Selecting from crystals that contain silicon a crystal with a wanted bulk modulus

Task: search 14 crystals that contain silicon for a bulk modulus of 159.0 GPa within 5.0 GPa, running PBE in CP2K for one candidate at a time. From earlier calculations, the candidates have the following values of formation energy.

| candidate | structure | formation energy (eV/atom) |
|---|---|---|
| NiPtSiGe | P4mm | -0.32 |
| Si2Ge3Sn | P3m1 | 0.09 |
| SiGeSn2 | Imm2 | 0.13 |
| SiSn2Pb | P3m1 | 0.22 |
| SiSn | zinc blende | 0.18 |
| SiGe3 | P-4m2 | 0.02 |
| ZnSiO3 | Pnma | -1.97 |
| Pd2SiGe | P4/mmm | -0.21 |
| Si2Ge3Sn | I-4m2 | 0.08 |
| SiGe2Sn | P-4m2 | 0.10 |
| SnSiO4 | I-4m2 | -1.78 |
| SiGe | P-3m1 | 0.05 |
| SiGeS4 | I-4 | -0.48 |
| ScIrSi3 | I4mm | -0.59 |

Use the trend found earlier for crystals that contain silicon: a higher formation energy mostly means a lower bulk modulus.

The search begins with ScIrSi3, giving 130.2 GPa. To bring the value up, we choose a lower formation energy. SnSiO4 has -1.78 eV/atom and gives 160.3 GPa. The search ends here: this crystal is the one sought, after two runs.